Let's find a crystal among 12 crystals of space group I4/mmm whose elastic constant C13 is 256.73 GPa, within 6.00 GPa. We run the unnamed code with PBEsol on one candidate at a time. Here is the formation energy for each candidate, known from earlier calculations:

| candidate | formation energy (eV/atom) |
|---|---|
| Cu2PtRh | 0.03 |
| LiNi8 | 0.03 |
| Ba3Y2O6 | -3.05 |
| Na5BrCl4 | -1.81 |
| LaMg2Zn2 | -0.21 |
| Nb7V | 0.02 |
| Cu2PbS2 | -0.29 |
| Al2NiPt | -0.81 |
| TaNb7 | -0.01 |
| Ru8W | 0.09 |
| FeNi2 | -0.04 |
| Ti3Cu2 | -0.09 |

To choose the next candidate, we lean on earlier results for crystals of space group I4/mmm, which show that those with a higher formation energy mostly have a higher elastic constant C13. We begin with Na5BrCl4. The calculation gives 10.91 GPa. This is below the target. The next crystal is Ru8W, whose formation energy of 0.09 eV/atom is higher. It gives 259.13 GPa. This is the crystal we were looking for, so the search ends here.